How the share of N replaced by P controls the volume per atom of AlGa2N3 (I-4m2)

The question is this. At which share of N replaced by P does the volume per atom of AlGa2N3 (I-4m2) reach 19.908 Å³, within 0.400 Å³? Calculations with PET-OMAD-S+D3(BJ) in UPET will answer it. Only the settings 0, 16.7, 50, 83.3 and 100 % can be computed. Values between them are not available.

A first calculation at 50 % yields 14.659 Å³. So far the value is too low. To learn which way to go, we calculate at 0 % as well. This gives 10.887 Å³. The result moved further from the target. The next setting, 83.3 %, lies on the other side. There the value is 17.810 Å³. The direction was correct, yet the target was not reached. We continue to 100 %. The result is 19.690 Å³. The target of 19.908 Å³ is thus met. The search required four runs.